Goal: find the pressure at which the lattice parameter a of GaAlN2 (P-4m2) reaches 3.111 Å, within 0.004 Å. We run LDA calculations in CP2K 2026.2. We can run the calculations only at 0, 4, 8, 12 and 16 GPa.

Starting point 0 GPa. Result: 3.120 Å. The value so far is too high. Since pressure usually shortens the lattice parameters, the next run moves to 8 GPa, which gives 3.083 Å. Since the results at 0 GPa and 8 GPa bracket the target, we try 4 GPa, which lies in between, and get 3.100 Å. No setting meets the target. The neighbouring settings 0 GPa and 4 GPa bracket 3.111 Å, yet both miss the tolerance. 0 GPa comes closest at 3.120 Å, and linear interpolation puts the target near 1.8 GPa.